This study seeks the biaxial strain in the (010) plane that brings the mean nearest-neighbour distance of B6PN5 (Cm) to 1.595 Å, within 0.001 Å, by means of MACE-MPA-0 calculations with MACE. The available runs are restricted to settings of -2, -1, 0, +1 and +2 %.

At 0 %, the first result is 1.609 Å. The value obtained so far is too high. Since stretching a crystal usually moves its atoms apart, the next run used -1 %, which gave 1.602 Å.

A linear estimate based on the last two runs places the target near -2.0 %. The closest available setting is -2 %, which yields 1.595 Å. The value thus meets the target of 1.595 Å within the stated tolerance, and the search ends here after three runs.